### Finding the share of Ti replaced by Hf that gives TiSi (Pnma) a chosen lattice parameter a

We want to find the share of Ti replaced by Hf at which TiSi (Pnma) has a lattice parameter a of 6.5145 Å, give or take 0.0060 Å. To find it, we run PBEsol calculations in VASP. The available settings are limited to 0, 6.25, 12.5 and 25 %.

The first calculation is done at 25 %. It comes out at 6.5658 Å. The value from the first run, made at one end of the range of settings, is too high. The remaining candidates all lie on one side of it. Taking 6.25 % next, we get 6.4867 Å. The last two runs, joined by a straight line, put the target at roughly 12.8 %. At 12.5 %, the closest setting to that, the result is 6.5116 Å. This lies within the tolerance around the target of 6.5145 Å, and the search stops after three runs.